**Determination of the strain along [001] under uniaxial stress at which HfMoP2 (Imm2) attains a specified Fermi velocity**

The strain along [001] under uniaxial stress at which the Fermi velocity of HfMoP2 (Imm2) reaches 2.97 ×10⁵ m/s, within 0.01 ×10⁵ m/s, is sought. It is determined by calculations with PBE in VASP. No settings other than -2.4, -1.6, -0.8 and 0 % are available for runs.

A first calculation is made at 0 %, with the result 2.95 ×10⁵ m/s. At the outermost setting used in the first run, the value came out too low, which leaves only the settings on one side. Of these, -0.8 % is taken next and gives 2.97 ×10⁵ m/s. The result agrees with the target, 2.97 ×10⁵ m/s, to within the tolerance. The search is therefore stopped.